Which biaxial strain in the (100) plane gives Li2MnSiO4 (I-42m) an in-plane stress of -0.7 GPa, to a tolerance of 0.1 GPa? Runs with MACE-MPA-0 in MACE settle the question. Results can be obtained at -1, -0.5, +0.5 and +1 % and at no other setting.

At +0.5 %, the starting point, the result is 0.7 GPa.

The search has so far produced a value that is too high. Because more stretching needs more tensile stress, it proceeds to -1 %, where the result is -1.3 GPa.

A linear estimate from the last two results places the target near -0.55 %. The closest setting that can be used is -0.5 %, which yields -0.7 GPa.

This falls within the tolerance of the target, so the search ends.